### Tuning the lattice parameter c of MnFeNi5Pd (Amm2) by share of Ni replaced by Pt

At which share of Ni replaced by Pt does the lattice parameter c of MnFeNi5Pd (Amm2) come to 7.806 Å? The answer is found by calculations with PBE in VASP. A deviation of up to 0.003 Å is accepted. Calculations are restricted to the settings 0, 40, 60, 80 and 100 %.

At 60 %, the first run gives 7.725 Å.

The value is too low. One run is not enough to know which way to go. A second run at 100 % provides this. It gives 7.816 Å.

The results at 60 % and 100 % bracket the target. The next run therefore uses 80 %, which lies between them. It gives 7.801 Å.

For 80 % and 100 %, the two results lie on opposite sides of 7.806 Å. These settings are neighbours, so no setting in between can be tried. Neither result is within the tolerance. The closer one is 7.801 Å, from 80 %. Linear interpolation gives an estimate of about 87 %.